Screening films with (11-20) faces for a chosen electron affinity

Which of 8 films with (11-20) faces has an electron affinity of 2.290 eV, within 0.070 eV? The electron affinity is calculated with SCAN in VASP, one candidate at a time. The crystal structures come from an earlier relaxation with PBE.

Earlier calculations supply the following values of band gap:

| candidate | crystal structure | film | band gap (eV) |
|---|---|---|---|
| GeSn2Te2Se(11-20) | P3m1 | 8.7 Å | 0.80 |
| KBrO3(11-20) | R3m | 12.1 Å | 4.56 |
| Ga2In3Sb2As3(11-20) | R3m | 4.4 Å | 1.41 |
| YAlO3(11-20) | R-3c | 10.6 Å | 4.55 |
| MgCdSe2(11-20) | P3m1 | 8.6 Å | 2.44 |
| BN(11-20) | wurtzite | 12.8 Å | 4.52 |
| Al2BAs3(11-20) | P3m1 | 7.7 Å | 1.10 |
| GaInAsP(11-20) | R3m | 8.3 Å | 1.37 |

For films with (11-20) faces, earlier results link a larger band gap to lower values of electron affinity in most cases, which guides the choice of candidate.

The first candidate is Al2BAs3(11-20), with an electron affinity of 4.324 eV. The value is too high, so YAlO3(11-20) is tried next for its larger band gap of 4.55 eV. It gives 2.224 eV. That meets the target of 2.290 eV, and the search stops after two runs.